Identifying a crystal with a given band gap among crystals that contain cadmium

We search 14 crystals that contain cadmium for one with a band gap of 3.31 eV to within 0.20 eV. Candidates are calculated one after another using PBE0 in VASP. All structures used here were relaxed beforehand with PBE.

For all candidates, the mean atomic mass is known in advance, as given in the following table.

```
candidate            mean atomic mass (u)
CdPbSeS (P3m1)                      107.7
Cd2SeS (Cm)                          84.0
CdO (zinc blende)                    64.2
Cd2HgSe2S (I-4m2)                   102.6
HgCdSe2 (P-4m2)                     117.7
MgCdW2O8 (P2)                        52.7
MgZn2CdSe2S2 (Cmm2)                  61.2
BeCdTeSe (Pmm2)                      82.0
MgZn2CdSe4 (Pm)                      72.9
BaCd2SeC (P3m1)                      90.6
CdTe (wurtzite)                     120.0
Zn5CdS6 (P3m1)                       52.6
Ga2CdTe4 (I-4)                      108.9
HfCdSi2O7 (C2)                       41.7
```

In crystals that contain cadmium, as earlier results show, those with a higher mean atomic mass mostly have a smaller band gap. The search is directed accordingly.

The search begins with CdO. Its band gap is 1.67 eV. Since the result is too low, the next candidate should have a lower mean atomic mass. We choose HfCdSi2O7, with 41.7 u, and obtain 6.11 eV. From the last two results, a linear estimate suggests a mean atomic mass of about 55.9 u. We therefore calculate MgCdW2O8, whose mean atomic mass of 52.7 u is the closest left, and obtain 5.30 eV. Since the result is too high, the next candidate should have a higher mean atomic mass. We choose MgZn2CdSe2S2, with 61.2 u, and obtain 3.14 eV. The search thus ends with this crystal, which meets the target within the tolerance.